# Looking through crystals that contain boron for a suitable effective hole mass

The question here is which of 8 crystals that contain boron has an effective hole mass of 0.203 mₑ, within 0.030 mₑ. The effective hole mass is calculated one candidate at a time with rMS-RPBEl in VASP.

The band gap of each candidate is already known from earlier calculations and is listed in the table below.

\begin{tabular}{lrr}
\hline
candidate & structure & band gap (eV) \\
\hline
LiAgB2S4 & I-4 & 2.350 \\
InBN2 & P3m1 & 0.804 \\
ScBN2 & P3m1 & 2.359 \\
In2BP3 & Imm2 & 0.579 \\
GaBN2 & P3m1 & 3.395 \\
Ga2BP3 & Imm2 & 1.095 \\
AlBN2 & P3m1 & 4.568 \\
AgBS2 & I-42d & 2.254 \\
\hline
\end{tabular}

Among crystals that contain boron, a larger band gap has mostly been found together with a larger effective hole mass in earlier results, so this helped decide which candidate to try next.

1. Ga2BP3 is calculated first, with a result of 0.255 mₑ.
2. Since the result is above the target, a crystal with a smaller band gap is chosen next. This is InBN2, whose band gap is 0.804 eV, and it gives 0.343 mₑ.
3. Against the rule of thumb, InBN2 gives a value further from the target. So the band gap is only a rough guide, and more candidates are tried. Since the result is above the target, a crystal with a smaller band gap is chosen next. This is In2BP3, whose band gap is 0.579 eV, and it gives 0.193 mₑ.

This result is close enough to the target of 0.203 mₑ, so the search ends with this crystal after three runs.